Task: find, among 16 films with (11-20) faces that contain sulfur, a crystal whose ionisation energy is 6.19 eV (tolerance 0.05 eV). Method: PBE, program: VASP 6.6.1, one candidate per run.

From earlier calculations, the band gap of every candidate is known. The values are:

```json
[
  {"candidate": "Zn5TeSe2S2(11-20)", "crystal structure": "R3m", "film": "8.1 Å", "band gap (eV)": 1.83},
  {"candidate": "Cd2Hg2SeS3(11-20)", "crystal structure": "P3m1", "film": "6.4 Å", "band gap (eV)": 1.58},
  {"candidate": "MgZnSeS(11-20)", "crystal structure": "P3m1", "film": "8.1 Å", "band gap (eV)": 2.59},
  {"candidate": "Zn5Se2S3(11-20)", "crystal structure": "R3m", "film": "5.9 Å", "band gap (eV)": 2.39},
  {"candidate": "Zn3Cd2Te2S3(11-20)", "crystal structure": "R3m", "film": "4.2 Å", "band gap (eV)": 2.35},
  {"candidate": "Cu3AuSO(11-20)", "crystal structure": "R3m", "film": "6.6 Å", "band gap (eV)": 1.01},
  {"candidate": "ZnHgS2(11-20)", "crystal structure": "P3m1", "film": "8.0 Å", "band gap (eV)": 1.50},
  {"candidate": "MgZn2SeS2(11-20)", "crystal structure": "P3m1", "film": "5.9 Å", "band gap (eV)": 2.46},
  {"candidate": "MgHg4S5(11-20)", "crystal structure": "R3m", "film": "8.4 Å", "band gap (eV)": 1.05},
  {"candidate": "Zn6Cd2SeS7(11-20)", "crystal structure": "–", "film": "8 Å, Se at the surface", "band gap (eV)": 2.24},
  {"candidate": "ZnHg2SeS2(11-20)", "crystal structure": "P3m1", "film": "6.2 Å", "band gap (eV)": 1.16},
  {"candidate": "Zn3Se2S(11-20)", "crystal structure": "P3m1", "film": "8.0 Å", "band gap (eV)": 2.01},
  {"candidate": "CdPb3S4(11-20)", "crystal structure": "R-3m", "film": "4.2 Å", "band gap (eV)": 2.02},
  {"candidate": "MgCd2SeS2(11-20)", "crystal structure": "P3m1", "film": "8.4 Å", "band gap (eV)": 1.98},
  {"candidate": "Pb5TeS4(11-20)", "crystal structure": "R-3m", "film": "4.3 Å", "band gap (eV)": 1.67},
  {"candidate": "CdHg2S3(11-20)", "crystal structure": "P3m1", "film": "8.5 Å", "band gap (eV)": 1.00}
]
```

For films with (11-20) faces that contain sulfur, earlier results indicate that the ionisation energy is mostly higher where the band gap is larger. The choice of candidates follows this trend. We start with CdPb3S4(11-20). The result is 4.99 eV. Since the value is below the target, we move to a larger band gap and take MgZnSeS(11-20), whose band gap is 2.59 eV. The result is 6.16 eV. The result is within the tolerance, so this is the crystal that was looked for.